For GaCo2Sn (P4/mmm), the density should come to 9.698 g/cm³, within 0.030 g/cm³, and the task is to find the pressure that does this. Calculations are made with PBE in VASP 6.6.1. For reference, the settings that can be run are 0, 3, 6 and 9 GPa. Values in between cannot be computed directly.

The run at 0 GPa comes out at 9.160 g/cm³. The value so far is too low. Since pressure raises the density, the next run moves to 3 GPa, which gives 9.351 g/cm³. A straight line through the last two runs reaches the target at about 8.5 GPa. The nearest available setting is 9 GPa, which gives 9.689 g/cm³. That is close enough to the target of 9.698 g/cm³, and the search stops after three runs.